Which of 14 films with (100) faces has an ionisation energy of 4.182 eV, within 0.100 eV? We calculate the ionisation energy for one candidate at a time with PBEsol in GPAW 26.7.0.

Each candidate's band gap, taken from earlier calculations:

```
candidate	crystal structure	film	band gap (eV)
LiGaSeS(100)	Pmn2_1	7.8 Å	2.13
BaSrO4(100)	Pmn2_1	7.6 Å	2.44
Bi2Se3(100)	Pnma	5.8 Å	0.94
SiGe4(100)	C2/m	11.5 Å, H-capped	0.91
LuYSc3N5(100)	–	10 Å, Lu at the surface	0.25
MgGeN2(100)	Pna2_1	11.0 Å	1.41
MgAs2O6(100)	P4_2/mnm	6.7 Å	2.17
PbSnS2(100)	C2/m	20.6 Å	0.38
Zr3Hf2O10(100)	–	9 Å, Hf at the surface	3.23
In3SbAsP(100)	Imm2	10.9 Å	0.49
Pb6SeS5(100)	C2/m	12.6 Å	0.88
Si3GeSn2(100)	I-4m2	8.3 Å, H-capped	0.83
NaHS(100)	P2_1/m	11.3 Å	2.98
KLiZnS2(100)	I-4m2	5.9 Å	1.38
```

A guide for films with (100) faces: when the band gap is larger, the ionisation energy is mostly higher. Earlier results show this.

1. The first candidate is LuYSc3N5(100). Its ionisation energy comes out as 3.400 eV.
2. Since the value is too low, the next candidate has a larger band gap. That is SiGe4(100), with 0.91 eV. Its result is 4.548 eV.
3. The last two results, joined by a straight line, point to a band gap of about 0.70 eV. Nearest among the remaining crystals is Si3GeSn2(100), with 0.83 eV. Its result is 4.479 eV.
4. This lies above the target. We move to a smaller band gap and pick In3SbAsP(100) (0.49 eV). It gives 4.670 eV.
5. The rule of thumb failed for In3SbAsP(100). Its result is further from the target, so band gap is not the whole story. The search continues. Since the value is too high, the next candidate has a smaller band gap. That is PbSnS2(100), with 0.38 eV. Its result is 4.238 eV.

The target was 4.182 eV, and this crystal meets it. We stop after five runs.